## Screening crystals that contain magnesium for mean nearest-neighbour distance

Which of 13 crystals that contain magnesium has a mean nearest-neighbour distance of 1.9214 Å, within 0.0300 Å? The mean nearest-neighbour distance is calculated with PBE+D3(BJ) in VASP, one candidate at a time.

The table lists the known mean atomic mass of every candidate.

| candidate | structure | mean atomic mass (u) |
|---|---|---|
| Mg3As2 | Pn-3m | 45 |
| Mg2Zn2Br3Cl5 | P1 | 50 |
| MgHgSe2 | P-6m2 | 96 |
| Li2MgO2 | P-3m1 | 14 |
| Mg2BrCl3 | P-1 | 39 |
| CaMgCl4 | P2/m | 34 |
| MgCl2 | Pmma | 32 |
| MgZnO2 | Pmn2_1 | 30 |
| MgZnBr3Cl | P-1 | 61 |
| MgB2Cl8 | P-3m1 | 30 |
| MgZnSeS | P3m1 | 50 |
| MgPbSe2 | P-6m2 | 97 |
| MgAl2S4 | R-3m | 30 |

Among crystals that contain magnesium, a higher mean atomic mass has mostly gone with a larger mean nearest-neighbour distance in earlier results. The search uses this to pick the next candidate.

The search starts with MgHgSe2, which gives 2.6227 Å. Too high, so the search moves to a lower mean atomic mass. CaMgCl4, with 34 u, gives 2.5501 Å. With the value too high, the next candidate is Li2MgO2, with a lower mean atomic mass (14 u). It yields 1.9472 Å. The search ends with this crystal, which meets the target of 1.9214 Å after three runs.